We search among 10 films with (100) faces for one whose net spin moment per atom equals 0.191 μB to within 0.030 μB. Each candidate is calculated in turn, using LDA in GPAW. The structures used here were not relaxed with the same method but had been relaxed beforehand with PBEsol. The table below lists, for each candidate, the density of states near the Fermi level obtained in earlier calculations.

| candidate | crystal structure | film | DOS within 0.2 eV of the Fermi level (states/eV per atom) |
|---|---|---|---|
| CoRuSi2(100) | P2_1 | 9.1 Å | 0.488 |
| LiMnAs(100) | P4/nmm | 9.6 Å | 0.594 |
| Ni2Pd(100) | Immm | 6.5 Å | 1.867 |
| V2W5Si5Ge3(100) | – | 8 Å, V at the surface | 0.747 |
| CaFe2P2(100) | I4/mmm | 5.7 Å | 0.886 |
| AlFe2B2(100) | Cmmm | 5.8 Å | 0.889 |
| CoPd(100) | – | 8 Å, Pd at the surface | 1.135 |
| CaFe2As2(100) | I4/mmm | 5.9 Å | 0.985 |
| Fe2TeSe(100) | Pmmn | 7.8 Å | 1.063 |
| InCo2Au(100) | – | 7 Å, Co at the surface | 1.685 |

Earlier results for films with (100) faces show that those with a higher density of states near the Fermi level mostly have a larger net spin moment per atom as well. This trend guides the choice of which candidate to try next.

The search begins with CoPd(100), which yields 1.121 μB. Being above the target, the result points toward a lower density of states near the Fermi level, so we calculate CoRuSi2(100) (0.488 states/eV per atom) and find 0.000 μB. If the last two results are joined by a straight line, the target falls at a density of states near the Fermi level of about 0.598 states/eV per atom. The nearest candidate still available is LiMnAs(100), at 0.594 states/eV per atom, with a result of 0.674 μB. The results gathered so far, read alongside the rule that steered the search, point to a density of states near the Fermi level somewhere between 0.488 states/eV per atom and 0.594 states/eV per atom for the crystal we are looking for. None of the remaining candidates lies in that range, so the search stops here. Of all the crystals computed, CoRuSi2(100) came nearest, at 0.000 μB.